At what thickness of a film with (001) faces does the density of states near the Fermi level of TiB (Pnma) come to 0.733 states/eV per atom, within a tolerance of 0.010 states/eV per atom? This is settled by calculations at the PBEsol level in GPAW 26.7.0. Calculations are, however, available only at 4.5, 6.8, 9.1 and 11.3 Å, so the answer must be drawn from these settings alone.

A first calculation at 11.3 Å produces 0.694 states/eV per atom. At the extreme setting tried first, the value came out too low. This leaves only the settings on one side of it, and of these 9.1 Å is the next to be tried, yielding 0.727 states/eV per atom. The target of 0.733 states/eV per atom is thereby met to within the tolerance, and the search stops here.